For TiTe2 (CdI2 type), the question is which biaxial strain in the (0001) plane brings the volume per atom to 25.381 Å³, within 0.060 Å³. Runs with LDA in SIESTA 5.4.2 settle it. We are restricted to the settings 0, +1, +2 and +3 %, since these are the only ones for which calculations can be run.

The first run, at 0 %, gives 24.878 Å³. The value so far is too low. Since stretching a crystal usually gives it more volume, the next setting lies on the side that corrects this, and it is +2 %. It gives 25.511 Å³. The target thus lies between the results at 0 % and +2 %, so the next run is made at +1 %, between the two. It gives 25.195 Å³. The available settings do not allow the target of 25.381 Å³ to be met within the tolerance. The two neighbouring settings +1 % and +2 % bracket it, and +2 % comes nearer, with 25.511 Å³. A straight line between their results meets the target at about +1.6 %.